Matching a desired ionisation energy within a set of films that contain carbon

We wish to identify which of 8 films that contain carbon comes within 0.1 eV of an ionisation energy of 5.0 eV. Each candidate is calculated separately in VASP with SCAN. It should be mentioned that the crystal structures were taken from an earlier relaxation with PBE.

The following table gives the band gap for every candidate. These values were obtained in earlier calculations.

```
candidate        crystal structure                    film  band gap (eV)
CsCSN(100)                       –   8 Å, S at the surface            4.6
SiGe2C3(010)                    Cm                   9.6 Å            0.2
Cs2TeC2SN2(100)                  –  8 Å, Te at the surface            4.1
SiC2(11-20)                   P3m1                   8.8 Å            0.2
SiC(11-20)                   P-6m2                  10.8 Å            0.8
Si5Ge2C(100)                   I-4                   5.3 Å            0.7
MgC2(001)                   I4/mmm                  14.1 Å            2.6
PbCO3(010)                    Pnma                   7.9 Å            3.9
```

To choose among the candidates, we can draw on earlier results for films that contain carbon. In these, crystals with a larger band gap mostly have a higher ionisation energy.

For the first run we choose PbCO3(010), and obtain 7.2 eV.

The result lies above the target. We therefore turn to SiGe2C3(010), which has a smaller band gap of 0.2 eV, and obtain 4.8 eV.

A linear estimate from the last two results suggests a band gap of roughly 0.5 eV. Among those left, Si5Ge2C(100) is the nearest, at 0.7 eV. Its result is 5.1 eV.

With this result we have found the crystal we were looking for, and no further candidates need to be examined.